### Finding a target minimum direct gap among crystals of two elements

Using PBE+D3+SOC in SIESTA, we calculate the minimum direct gap of candidates from a set of 8 crystals of two elements, one at a time, until one lies within 0.09 eV of 2.00 eV. We already know the mean atomic mass of all candidates. Here it is:

```
candidate     structure  mean atomic mass (u)
K2Se       antifluorite                  52.4
CdBr2            P6_3mc                  90.7
AlSb        zinc blende                  74.4
AlN         zinc blende                  20.5
CdI2             P6_3mc                 122.1
AlP         zinc blende                  29.0
TeI2             rutile                 127.1
CdCl2            P6_3mc                  61.1
```

We can use a trend from earlier results here. For crystals of two elements, those with a higher mean atomic mass mostly have a smaller minimum direct gap. We start with AlN, which gives 4.23 eV. Since the result is too high, the next candidate should have a higher mean atomic mass. We take CdBr2 (90.7 u) and get 2.77 eV. The value is above the target, so we go to a higher mean atomic mass. CdI2, with 122.1 u, gives 2.17 eV. That is too high, so we move to a crystal with a higher mean atomic mass: TeI2, at 127.1 u. It gives 0.19 eV. After four runs, the search ends without a match. Going by the results so far and the rule we used to choose candidates, the crystal we want should have a mean atomic mass between 122.1 u and 127.1 u, but none of the untried candidates falls in that range. The closest result was the one for CdI2, at 2.17 eV.